# Finding the share of Si replaced by Sn that gives Si3Ge3N8 (C2) a chosen lattice parameter c

We ask at which share of Si replaced by Sn the lattice parameter c of Si3Ge3N8 (C2) reaches 6.7434 Å, within 0.0300 Å, and answer with PBEsol calculations in CP2K. Here the calculation accepts only a few settings, namely 0, 33.3, 66.7 and 100 %.

At 100 %, our first run yields 7.2295 Å. Our first choice is the setting at one end of the range, and the result is too high. Only one side is left to search. We continue with 33.3 %, which gives 6.7279 Å. This is within the tolerance, so the search stops here. Between the runs, an interpolation places exactly 6.7434 Å at about 35.4 %.